Finding the pressure that gives MgNi4Ge (P-6m2) a target density

For MgNi4Ge (P-6m2), we look for the pressure at which the density comes to 8.117 g/cm³ within 0.040 g/cm³. All runs use PET-OMat-S and are done in UPET. Runs can be done at 0, 5, 10 and 15 GPa, but not at any setting in between or beyond.

Our starting point is 0 GPa, which gives 7.577 g/cm³.
Physics helps here: pressure raises the density. As the current value is too low, we move to 5 GPa. The result is 7.815 g/cm³.
From a straight line through the two latest results, the target should be reached at about 11.3 GPa. Running at 10 GPa, the nearest option, gives 8.030 g/cm³.
The change helped, just not enough, so we push on to 15 GPa. The result there is 8.228 g/cm³.
We stop here without a hit. The results for 10 GPa and 15 GPa bracket 8.117 g/cm³, and no setting lies between these two. Neither is within the tolerance. The closer one is 10 GPa, giving 8.030 g/cm³, and a straight-line estimate puts the target at about 12.2 GPa.